### Target volume per atom for ScRu (CsCl type): scan of biaxial strain in the (001) plane

Sought: the biaxial strain in the (001) plane at which ScRu (CsCl type) has a volume per atom of 16.818 Å³, within 0.020 Å³. Calculations with PBE in CP2K. Calculations can be run at -1, -0.5, 0, +0.5 and +1 % and at no other settings.

First run at -0.5 % gives 16.512 Å³. Current value: too low. Because stretching a crystal usually gives it more volume, the search moves to 0 % and obtains 16.610 Å³. The last two runs, joined by a straight line, put the target near +1.06 %. At +1 %, the closest setting available: 16.814 Å³. The search is complete after three runs, as this result lies within tolerance.

The runs described above, in order:

| strain (%) | volume per atom (Å³) |
|---|---|
| -0.5 | 16.512 |
| 0 | 16.610 |
| 1 | 16.814 |